Finding the biaxial strain in the (0001) plane at which ZnS (P6_3mc) reaches a target volume per atom

We sought the biaxial strain in the (0001) plane at which the volume per atom of ZnS (P6_3mc) reaches 19.32 Å³, within 0.04 Å³, using PBEsol calculations in GPAW 26.7.0. Within this study, runs can be made at -0.8, 0, +0.8 and +1.6 % and at no other setting.

Starting from 0 %, we obtain 19.20 Å³. At this stage the result was too low. It is known that stretching a crystal usually gives it more volume, so +1.6 % was chosen next, giving 19.62 Å³. Linear estimation from the last two results places the target near +0.46 %, so we ran +0.8 %, which yields 19.41 Å³. Neither 0 % nor +0.8 %, which are neighbouring settings, gives a result within the tolerance, although the target of 19.32 Å³ lies between their values. The closest result is that of +0.8 %, namely 19.41 Å³. A linear estimate between the two points gives about +0.46 %.

In the following table, the runs are collected in the order in which they were carried out.

\begin{tabular}{lr}
\hline
strain (\%) & volume per atom (Å³) \\
\hline
0 & 19.20 \\
1.6 & 19.62 \\
0.8 & 19.41 \\
\hline
\end{tabular}